Finding a suitable volume per atom among crystals of space group Pm-3m

The task is to find which of 16 crystals of space group Pm-3m has a volume per atom of 35.1 Å³, within 1.0 Å³. We shall calculate the volume per atom with r2SCAN in VASP 6.6.1, taking one candidate after another. The following table gives the mean atomic mass of each candidate. These values are already known.

```
candidate  mean atomic mass (u)
Ti                        47.87
Li3ClO                    14.45
K3SBr                     45.85
Pd                       106.42
Sb                       121.76
Na3TeH                    39.52
CaB6                      14.99
I                        126.90
Cd                       112.41
C                         12.01
Rb                        85.47
Pb                       207.20
TiO                       31.93
Y                         88.91
B6As                      19.97
Yb                       173.05
```

Earlier results for crystals of space group Pm-3m show that those with a higher mean atomic mass mostly have a larger volume per atom. We use this to guide our choice.

The search starts with Ti, for which we obtain 18.4 Å³. The result is below the target, so the next candidate should have a higher mean atomic mass. We choose Y, with 88.91 u, and get 34.9 Å³. That is close enough to the target of 35.1 Å³, so the search ends with this crystal.